We searched 9 cobalt-doped crystals that contain nitrogen for a change in volume per atom of -0.9 % (within 0.1 %). The change in volume per atom of each candidate was computed in turn with PBEsol in the unnamed code. The distance to the site's neighbours of each candidate is known from earlier calculations and is listed below.

```
candidate  crystal structure                      defect  mean distance to neighbours (Å)
WN                   WC type  Co-doped, cell of 36 atoms                            2.245
CuPN2                  I-42d  Co-doped, cell of 32 atoms                            1.824
Si2N2O                Cmc2_1  Co-doped, cell of 40 atoms                            1.832
CrMo3N4                P-3m1  Co-doped, cell of 32 atoms                            2.092
Ti2AlN              P6_3/mmc  Co-doped, cell of 32 atoms                            2.856
AlN              zinc blende  Co-doped, cell of 54 atoms                            1.933
CuBC4N4                P-43m  Co-doped, cell of 40 atoms                            1.875
SiN2                    Pa-3  Co-doped, cell of 48 atoms                            1.914
GaN                 wurtzite  Co-doped, cell of 36 atoms                            1.938
```

For cobalt-doped crystals that contain nitrogen, earlier results indicate that the change in volume per atom is mostly smaller where the distance to the site's neighbours is larger. We rely on this when choosing candidates.

1. The first candidate is Co-doped CuPN2, with a change in volume per atom of 1.3 %.
2. The value lies above the target, so we move to Co-doped Ti2AlN, whose larger distance to the site's neighbours of 2.856 Å should help. It gives -1.2 %.
3. The value lies below the target, so we move to Co-doped WN, whose smaller distance to the site's neighbours of 2.245 Å should help. It gives -0.6 %.

None of the candidates left untried has a distance to the site's neighbours between 2.245 Å and 2.856 Å, which is where the results and the search rule place the crystal we want. We therefore close the search without a match. Of all the crystals computed, Co-doped Ti2AlN came nearest, at -1.2 %.